Crystals of space group P2/m screened by effective hole mass

The search covers 9 crystals of space group P2/m. Goal: an effective hole mass of 0.475 mₑ, within 0.020 mₑ. Each candidate is run separately with PBE in SIESTA. All crystals were relaxed with PBEsol first. Below, the minimum direct gap of each candidate, taken from earlier calculations.

```
candidate    minimum direct gap (eV)
KSc2AgTe4                        0.4
RbMg4ScAs4                       0.6
KSc2AgSe4                        1.0
Na3Li3I2Cl4                      3.1
Li4ScNbN4                        1.0
Si3SnO8                          2.9
KSc2AgS4                         1.3
NaScZn4N4                        1.0
Y4Sc3InN8                        0.4
```

Earlier results for crystals of space group P2/m show that a larger minimum direct gap mostly goes with a larger effective hole mass. This guides the choice.

To begin, NaScZn4N4 was calculated. It gives 0.341 mₑ.

To bring the value up, the next candidate has a larger minimum direct gap: KSc2AgS4 (1.3 eV). It returns 0.456 mₑ.

With this result, the crystal sought is identified.